Using UPET 0.3.1 with PET-MAD-S 1.6, we search for the strain along [110] under uniaxial stress that brings the volume per atom of NiSi2 (fluorite) to 12.85 Å³ within 0.01 Å³. Calculations are available only at -3, -2, -1 and 0 %.

At -2 %, the result is 12.79 Å³. The value is too low. Since stretching a crystal usually gives it more volume, the next setting is 0 %, which gives 12.90 Å³. The last two results, joined by a straight line, meet the target near -0.9 %. At -1 %, the closest available setting, the value is 12.84 Å³. This is within tolerance, and the search ends.